The pressure at which the band gap of Li2Se (antifluorite) reaches 3.753 eV, within 0.006 eV, is sought by calculations with HSE06@PBE in GPAW. The geometries were taken from an earlier relaxation with PBEsol. Calculations are available for 0, 1.5, 3 and 6 GPa only.

Starting at 0 GPa, a value of 3.783 eV is obtained. A value that is too high was obtained in the first run, which used the extreme setting. Only one side is therefore left, and 1.5 GPa is run next, giving 3.751 eV. This is within the tolerance, and the search is ended.